Finding the share of Sn replaced by Ge that gives MgSn3O4 (single layer) a chosen lattice parameter a

At what share of Sn replaced by Ge does the lattice parameter a of MgSn3O4 (single layer) come to 5.377 Å, within 0.010 Å? I answered this with SCAN calculations in VASP 6.6.1. The calculations were limited to the settings 0, 33.3, 66.7 and 100 %. Any answer therefore refers to one of these values rather than to a point in between.

Starting at 66.7 % gives a value of 5.218 Å. This is too low, and one run does not show which way to go, so a second run was made at 33.3 %. It gives 5.292 Å. The value moved towards the target without reaching it, so 0 % was tried next and gives 5.378 Å. This is within the tolerance, so the search ended here. If the runs are interpolated, a value of exactly 5.377 Å would occur at roughly 0.4 %.